At which strain along [010] under uniaxial stress does SiGe5N8 (Pm) have a minimum direct gap of 2.245 eV, to within 0.005 eV? We address this with PBE calculations in GPAW. Only the settings 0, +0.8, +1.6 and +2.4 % were available for the runs.

We begin at +2.4 %. The result is 2.208 eV.

Since the first setting lies at one end of the range, a result that is too low leaves only one side open. The search moves to +1.6 %. This run gives 2.247 eV. The tolerance is met, and the search stops after two runs.